Share of In replaced by Ga as a control on the shear modulus of InAs (zinc blende)

The question here concerns InAs (zinc blende): for what share of In replaced by Ga is its shear modulus equal to 27.03 GPa, within 0.30 GPa? I address it with PET-OMat-S, as implemented in UPET 0.3.1. The available data are limited to the settings 0, 25, 50, 75 and 100 %.

The run at 75 %, with which I began, gives 32.08 GPa. As the value is too high and its dependence on the setting is not yet known, I made a second run at 25 %. It gives 26.95 GPa. This lies within the tolerance of the target, so I end the search here, after two runs. Interpolation between the calculated points places exactly 27.03 GPa at approximately 25.8 %.